The question is which of 13 crystals that contain aluminium has a minimum direct gap of 0.514 eV, within 0.060 eV. The minimum direct gap is calculated one candidate at a time with BLYP+D3 in SIESTA. The mean nearest-neighbour distance of each candidate is known from earlier calculations. The values are listed below.

```
candidate   structure  mean nearest-neighbour distance (Å)
Al2GaPN2           Cm                                 2.01
Al2GaSb2P          Cm                                 2.52
Al2GaSb2As      I-4m2                                 2.62
AlIn3N4            Cm                                 2.05
AlIn3P4            Cm                                 2.50
Al2GaAsP2       I-4m2                                 2.42
AlInCu2Te4        I-4                                 2.64
AlInCu2Se4        I-4                                 2.45
Al2GaAs2P          Cm                                 2.44
AlInCu2S4         I-4                                 2.33
Al3Sb2As         P3m1                                 2.61
Al2InSb3         P3m1                                 2.74
Al2GaInO6          R3                                 1.94
```

The choice of candidates follows a trend seen in earlier results for crystals that contain aluminium. In these, a larger mean nearest-neighbour distance usually comes with a smaller minimum direct gap.

1. The calculation for Al2GaAs2P comes first. It yields 1.543 eV.
2. This is too high. A crystal with a larger mean nearest-neighbour distance is next: Al2InSb3, with 2.74 Å. It gives 0.368 eV.
3. A straight line through the last two results puts the target at a mean nearest-neighbour distance of about 2.70 Å. Of the crystals left, AlInCu2Te4 comes nearest with 2.64 Å, and it gives 0.522 eV.

This matches the target of 0.514 eV within the tolerance. It is the crystal that was sought.